To find which of 10 crystals of two elements has a density of 5.183 g/cm³, within 0.400 g/cm³, we run PBEsol calculations in GPAW on one candidate at a time.

Each candidate's mean atomic mass is already available:

\begin{tabular}{lrr}
\hline
candidate & structure & mean atomic mass (u) \\
\hline
Re3B & Cmcm & 142.4 \\
ScGe & Cmcm & 58.8 \\
TaMo & CsCl type & 138.4 \\
Fe3Co & Pmma & 56.6 \\
InAg3 & Pmm2 & 109.6 \\
NbAs2 & C2/m & 80.9 \\
CdCl2 & rutile & 61.1 \\
GaGe & I-4m2 & 71.2 \\
SiGe5 & P3m1 & 65.2 \\
YSb2 & P6/mmm & 110.8 \\
\hline
\end{tabular}

We can use a trend from earlier results: in crystals of two elements, a higher mean atomic mass usually comes with a higher density.

1. The first candidate is TaMo, with a density of 14.072 g/cm³.
2. Too high. We pick a crystal with a lower mean atomic mass, GaGe (71.2 u), and get 6.469 g/cm³.
3. From the last two results, a linear estimate gives a mean atomic mass of about 59.8 u. We take ScGe, the nearest remaining crystal at 58.8 u, and get 5.253 g/cm³.

That matches 5.183 g/cm³ closely enough, and we have found our crystal.